The question is which strain along [11-20] under uniaxial stress brings the mean nearest-neighbour distance of HfSe2 (CdI2 type) to 2.6632 Å, within 0.0004 Å. Calculations with PET-OMat-S+D3(BJ) in UPET answer it. Runs are possible only at -1.5, -1, -0.5 and 0 %.

The search starts at 0 %. The result is 2.6683 Å.

The value so far is too high. It is known that stretching a crystal usually moves its atoms apart. This points to -0.5 %. The run there gave 2.6656 Å.

Fitting a straight line to the last two points puts the target at about -0.94 %. The run at -1 %, the nearest option, gives 2.6629 Å.

This is within the tolerance. The search ends.